## Target mean nearest-neighbour distance of CdCu2SnTe4 (I-42m): search over the strain along [100] under uniaxial stress

The mean nearest-neighbour distance of CdCu2SnTe4 (I-42m) is to be brought to 2.6233 Å, within 0.0008 Å, by choosing the strain along [100] under uniaxial stress. Calculations use PBEsol in VASP 6.6.1. Only the settings -1.5, 0, +1.5 and +3 % are available for calculation.

The search starts at 0 %, which gives 2.6186 Å. The last result was too low. The relevant physical fact is that stretching a crystal usually moves its atoms apart. Accordingly, +1.5 % was chosen next. This run gave 2.6214 Å. A linear estimate gives about +2.5 %. The nearest setting that can be used is +3 %. It gives 2.6253 Å. No available setting meets the target of 2.6233 Å within the tolerance. The target falls between the results for +1.5 % and +3 %, which are adjacent settings. Of these two, +1.5 % comes closest, with 2.6214 Å. Linear interpolation places the target at about +2.2 %.

The runs described above are summarized below in the order in which they were performed.

| strain (%) | mean nearest-neighbour distance (Å) |
|---|---|
| 0 | 2.6186 |
| 1.5 | 2.6214 |
| 3 | 2.6253 |